## Finding the biaxial strain in the (010) plane that gives ZrHf2NbO8 (Pmm2) a target in-plane stress

We want to find the biaxial strain in the (010) plane at which ZrHf2NbO8 (Pmm2) has an in-plane stress of −4.638 GPa, to within 0.900 GPa, using LDA in GPAW 26.7.0. The settings open to us are -2.4, -1.2, +1.2 and +2.4 %, and no runs are possible in between.

A first run at −2.4 % comes out at −9.820 GPa. Our current value is too low. Physics points the way here: more stretching needs more tensile stress. Following that, we moved to +1.2 % and obtained 4.072 GPa. From a straight line through the previous two points, the target should lie at roughly −1.1 %. Running at the nearest setting, −1.2 %, gives −4.642 GPa. That is close enough to the target of −4.638 GPa, and no further runs are needed.